Which pressure gives AlAs (zinc blende) a maximum zone-centre phonon frequency without LO shift of 352.7 cm⁻¹, within 2.0 cm⁻¹? Runs with PBEsol in VASP are carried out until this is settled. Runs are available at 0, 1.5, 3, 4.5 and 6 GPa and at no other settings.

We begin at 4.5 GPa and obtain 376.6 cm⁻¹. Too high so far. To find out which way the value moves, we try 1.5 GPa and obtain 361.6 cm⁻¹. A linear estimate from the last two runs places the target near −0.3 GPa. We therefore run at 0 GPa, the closest setting available, and obtain 353.4 cm⁻¹. With this value the target of 352.7 cm⁻¹ is met within the tolerance, and the search is finished.